The task is to find, among 9 crystals of three elements, one with a formation energy of -2.5970 eV/atom, within 0.0700 eV/atom. Candidates are calculated one by one with PBE in VASP.

Earlier calculations give the mean nearest-neighbour distance for each candidate. The values are listed below.

| candidate | structure | mean nearest-neighbour distance (Å) |
|---|---|---|
| VMoAs2 | P-3m1 | 2.52 |
| TaNbO4 | I-4m2 | 2.02 |
| MnAg7As4 | P-42m | 2.57 |
| Ni2SiGe | Pm | 2.37 |
| TaNb2N3 | Cm | 2.23 |
| Mg3SnO4 | Cmmm | 2.19 |
| Al2GaAs3 | Imm2 | 2.48 |
| HfPtSi2 | Pmma | 2.57 |
| CdZnS2 | R-3m | 2.62 |

For crystals of three elements, mean nearest-neighbour distance and formation energy mostly rise together in earlier results. A larger mean nearest-neighbour distance thus points to a higher formation energy. This rule is limited to crystals of three elements. The first candidate is TaNb2N3. Its formation energy comes out at -1.1695 eV/atom. The result is above the target, so we pick a crystal with a smaller mean nearest-neighbour distance. This is TaNbO4, with 2.02 Å. It yields -2.5704 eV/atom. Its result lies within the tolerance of the target value, -2.5970 eV/atom. This crystal is the one sought.